## Tuning the biaxial strain in the (001) plane to reach a chosen in-plane stress for SnO2 (P4_2/mnm)

We wanted to find the biaxial strain in the (001) plane at which the in-plane stress of SnO2 (P4_2/mnm) came to 3.76 GPa, within 0.50 GPa, and answered this with MACE-MPA-0 calculations in MACE. The available settings were -2, -1, +1 and +2 %, and no calculations were made between or beyond them.

We began at +2 % and obtained 4.91 GPa. The result so far was too high. Since more stretching needs more tensile stress, the next run used +1 %, which gave 2.55 GPa. Between +1 % and +2 % there were no further settings to try. The target, 3.76 GPa, lay between their results, and both missed it by more than the tolerance. The closest result was 4.91 GPa, from +2 %. A linear interpolation reached the target at about +1.5 %.